We look for a crystal with a band gap of 2.7 eV, within 0.2 eV, among 11 crystals that contain magnesium. Each candidate is calculated separately with r2SCAN, using GPAW. Structural relaxation was carried out in advance with LDA, and the values were calculated for those structures. The following table lists the candidates together with their known mean atomic mass.

| candidate | mean atomic mass (u) |
|---|---|
| Mg4Te3Se (P3m1) | 70 |
| MgZrO3 (Amm2) | 33 |
| NaMgP (P6_3mc) | 26 |
| MgCu2 (cubic Laves) | 50 |
| MgSnO3 (R-3) | 38 |
| MgTe (P6_3/mmc) | 76 |
| MgBe2As2 (P-3m1) | 38 |
| MgCuAg (Imma) | 65 |
| MgTiO3 (R-3) | 24 |
| MgAg2 (cubic Laves) | 80 |
| MgGeO3 (R-3) | 29 |

The search is guided by a trend seen in earlier results for crystals that contain magnesium, where a higher mean atomic mass mostly comes with a smaller band gap. We begin with MgGeO3, for which the calculation gives 5.0 eV. The value is above the target. The next candidate therefore has a higher mean atomic mass: MgCu2, at 50 u, gives 0.0 eV. The value is below the target. The next candidate therefore has a lower mean atomic mass: MgZrO3, at 33 u, gives 2.6 eV. The result falls within the tolerance, so this crystal is the one sought, found after three runs.